The maximum zone-centre phonon frequency without LO shift of Sb2TeSe2 (single layer) should come to 206.2 cm⁻¹, within 2.0 cm⁻¹. The question is which biaxial strain in its plane achieves this, and PBE calculations in CP2K settle it. The calculations could be run only at -3, -1.5, 0, +1.5 and +3 %.

At 0 %, the first calculation yields 190.0 cm⁻¹.

That is too low. A single run does not show which way to go, so a second run follows at +3 %. It gives 174.4 cm⁻¹.

A straight line through the last two runs reaches the target at about -3.1 %. The nearest available setting is -3 %, which gives 205.6 cm⁻¹.

This meets the target closely enough, and the search ends.